This entry records the search for the biaxial strain in the (0001) plane at which the density of NbSbBr (P3m1) reaches 7.107 g/cm³, within 0.010 g/cm³. Each run is a PBE+D3(BJ) calculation performed in GPAW 26.7.0. Calculations are available only at the following settings: -1, -0.5, 0, +0.5 and +1 %.

A first calculation at +1 % returns 6.989 g/cm³. So far the result is too low. It is known that stretching a crystal usually lowers its density. The search therefore moves to 0 %, which yields 7.086 g/cm³. The change went the right way but fell short of the target. The setting is therefore moved further, to -1 %, where the result is 7.196 g/cm³. With the target enclosed by the runs at -1 % and 0 %, the following calculation is made at the intermediate setting -0.5 %, giving 7.140 g/cm³. No available setting meets the tolerance. The target of 7.107 g/cm³ lies between the results for the neighbouring settings -0.5 % and 0 %, but neither is close enough. The closer of the two is 0 %, with 7.086 g/cm³. Linear interpolation between the two results reaches the target at about -0.19 %.